In this example we want to find the biaxial strain in the (001) plane at which the mean nearest-neighbour distance of CsLiH4SO5 (Cm) comes to 1.430 Å, within 0.001 Å. We answer this with calculations using PBE in VASP 6.6.1. Only -3, -1.5, 0, +1.5 and +3 % are available as settings for the runs, and any answer must be chosen from among them.

A first run at +1.5 % gives us 1.443 Å. Because the current value is too high, we need to push it the other way. Here a basic physical fact helps: stretching a crystal usually moves its atoms apart. Following it, we choose -1.5 % and obtain 1.434 Å.

If we draw a straight line through the two most recent results, it meets the target near -2.8 %. We therefore run at -3 %, the closest available setting, and get 1.429 Å. That is close enough to 1.430 Å, so the answer is -3 %, where the value is 1.429 Å. Altogether we needed three runs.